This entry records a search for the share of Na replaced by Li that brings the lattice parameter a of Na3Sb (P6_3/mmc) to 5.04 Å, with a tolerance of 0.03 Å. Each run uses PBEsol in GPAW. Runs can be carried out at 0, 33.3, 50, 83.3 and 100 %, and nowhere in between.

The first run, at 100 %, gives 4.65 Å. A value below the target from the first run, taken at an end of the range, leaves only one direction open. Next in that direction is 50 %, with a result of 5.02 Å. This lies within the tolerance, so the search ends here.